Which of 13 crystals of space group P-3m1 that contain sulfur reaches a band gap of 1.208 eV, within 0.090 eV? Candidates are calculated one after another with r2SCAN in VASP. Earlier calculations give the formation energy for each candidate:

```
candidate,formation energy (eV/atom)
Zr2As2S,-1.042
KIrS2,-0.870
LiIrS2,-0.905
LiCu4S4,-0.500
Ba3P2S8,-1.508
Zn3Se2S,-0.562
Bi2SbTe2S,-0.025
Y2S3,-2.305
Sn3SeS2,-0.412
La2Te2S,-1.890
Al3Te2S,-0.269
BaSrNi2S6,-1.062
AlInCu2S4,-0.660
```

Earlier results for crystals of space group P-3m1 that contain sulfur show that those with a higher formation energy mostly have a smaller band gap. This guides the choice of the next candidate.

First run: Ba3P2S8, giving 2.428 eV. To bring the value down, AlInCu2S4 (formation energy -0.660 eV/atom, so higher) is tried: 1.460 eV. Linear estimate: formation energy near -0.439 eV/atom. The nearest remaining candidate, Sn3SeS2 at -0.412 eV/atom, gives 0.000 eV. A straight line through the last two results puts the target at a formation energy of about -0.617 eV/atom. Closest among those left is Zn3Se2S (-0.562 eV/atom), which gives 0.000 eV. The search rule, applied to the data collected, narrows the required formation energy to between -0.660 eV/atom and -0.562 eV/atom. None of the candidates still untested lies inside these limits. AlInCu2S4 came closest, with 1.460 eV. The search is therefore stopped without a crystal that meets the target of 1.208 eV.